I searched for the biaxial strain in the (0001) plane that gives Mg2SiGeO6 (R3) a minimum direct gap of 4.90 eV, accepting a deviation of 0.05 eV. All runs used PBE+D3(BJ) with CP2K 2026.2. The geometries used here come from an earlier relaxation with PBEsol. Calculations can only be run at the following settings: -2, -1, 0, +1 and +2 %.

At +1 %, the calculation gives 4.47 eV. This falls short of the target. To find out which direction raises it, a second run at -1 % was made, giving 4.92 eV. With the result inside the tolerance, the search stops at this point.